### Finding the share of Se replaced by S at which ZnSe (zinc blende) has a desired volume per atom

This study addressed the share of Se replaced by S required for a volume per atom of 21.5 Å³ in ZnSe (zinc blende), within 0.2 Å³. The volume per atom was calculated with AM05 using SIESTA 5.4.2. Only the settings 0, 25, 50, 75 and 100 % were available for the calculations.

We started at 75 % and obtained 20.5 Å³. The value so far was too low, so a second calculation was performed at 25 % to determine the direction. This gave 22.2 Å³. Drawing a straight line through the last two points gave an estimate of about 46 %. The nearest available setting was 50 %, which gave 21.4 Å³. This value fell within the tolerance, so the search was concluded after three runs.